We sought the biaxial strain in the (001) plane at which the density of MnPS3 (C2/m) reaches 2.885 g/cm³ within 0.005 g/cm³, using optB88-vdW calculations in SIESTA 5.4.2. Calculations are available only at the following settings: 0, +0.8, +1.6 and +2.4 %.

The search started at 0 % with a result of 2.953 g/cm³.

It is known that stretching a crystal usually lowers its density. As the value so far was too high, the search moved to +1.6 %, where the result was 2.884 g/cm³.

This agrees with the target of 2.885 g/cm³ within the tolerance, and the search ends after two runs.

The exact target of 2.885 g/cm³ corresponds, by interpolation between the runs, to about +1.577 %.